This search goes through 9 crystals of space group Im-3m that contain chlorine, calculating one Debye temperature at a time with PBEsol in VASP 6.6.1, until one comes within 2.0 K of 148.1 K.

From earlier calculations, the candidates have the following values of volume per atom.

| candidate | volume per atom (Å³) |
|---|---|
| Cs4BrCl3 | 34.97 |
| CsRb3Cl4 | 30.66 |
| Cs3RbCl4 | 32.81 |
| Cs4Br3Cl | 37.25 |
| Cs4ICl3 | 37.51 |
| K4BrCl3 | 27.32 |
| Rb4Br3Cl | 32.80 |
| K4Br3Cl | 29.48 |
| Cs4I3Cl | 43.51 |

Earlier results for crystals of space group Im-3m that contain chlorine show that those with a larger volume per atom mostly have a lower Debye temperature. We use this to guide the choice of the next candidate.

We begin with Cs4BrCl3. Its Debye temperature comes out as 158.9 K.

Too high. The next choice is Cs4ICl3, with a larger volume per atom of 37.51 Å³, and it yields 148.3 K.

With a result this close to 148.1 K, this crystal is the answer, found after two runs.